Reaching a target transverse strain in LaAl2Ge2 (P-3m1) by adjusting the strain along [0001] under uniaxial stress

The question is at which strain along [0001] under uniaxial stress the transverse strain of LaAl2Ge2 (P-3m1) reaches -0.381 %, within 0.080 %. Calculations with MACE-MPA-0 in MACE are used to answer it. Runs can be carried out at -2, -1, +1 and +2 %, and at no other setting.

The initial run is made at -2 % and gives 0.770 %. So far the value is too high. The relevant fact is that a crystal that is stretched in one direction usually shrinks across it. Accordingly, +1 % is tried next. Its result is -0.377 %. The target of -0.381 % is thus met within the tolerance. The search ends after two runs.